## SnPbTe2 (Pmma): adjusting the biaxial strain in the (001) plane to obtain a set density

This search looked for the biaxial strain in the (001) plane that gave SnPbTe2 (Pmma) a density of 7.02 g/cm³, within 0.01 g/cm³. The density was calculated with r2SCAN, using VASP. Calculations could be done only for the settings -1, -0.5, 0, +0.5 and +1 %, and no values between or beyond these were available.

At 0 %, the first calculation gave 7.05 g/cm³.

At this point the value was too high. From physics, stretching a crystal usually lowers its density. Following this, +1 % was run next and gave 6.99 g/cm³.

A straight line through the last two runs reached the target at about +0.50 %. The nearest available setting was +0.5 %, which gave 7.02 g/cm³.

As this was close enough to 7.02 g/cm³, the search was finished.